To determine the pressure at which MgZr2Hf (Pmm2) attains a density of 7.507 g/cm³, within 0.030 g/cm³, a series of PBEsol calculations was carried out in VASP 6.6.1. Calculations are available only at 0, 2, 4, 6 and 8 GPa, so the search is confined to these settings.

At 0 GPa, the initial run yields 7.315 g/cm³. It is known that pressure raises the density. As the result so far was too low, the search continued with 4 GPa, yielding 7.649 g/cm³.

Drawing a straight line through the last two points suggests a setting of about 2.3 GPa. The calculation at 2 GPa, the nearest possible value, gives 7.487 g/cm³. This is close enough to the target of 7.507 g/cm³, and the search ended after three runs.